Which of 8 crystals of space group I4_1/amd has an effective electron mass of 0.833 mₑ, within 0.030 mₑ? Candidates are calculated one by one, using r2SCAN in GPAW. The crystal structures were relaxed beforehand with PBEsol.

Values of band gap from earlier calculations are available for all candidates and are given here.

```
candidate  band gap (eV)
LiScO2               4.5
CaMoO4               4.1
CaCrO4               2.5
SnO2                 2.3
KScO2                3.1
TiO2                 2.6
ScAgO2               0.7
CaWO4                4.8
```

Past results for crystals of space group I4_1/amd suggest that a larger band gap mostly means a larger effective electron mass, and this is used to guide the search.

First candidate: SnO2, giving an effective electron mass of 0.242 mₑ. This is below the target, so a crystal with a larger band gap was chosen next: CaMoO4, whose band gap is 4.1 eV. It gives 1.198 mₑ. From the last two results, a linear estimate puts the target at a band gap of roughly 3.4 eV. Among those left, KScO2 is nearest with 3.1 eV. It yielded 0.839 mₑ. That identifies the crystal sought. The search is complete after three runs.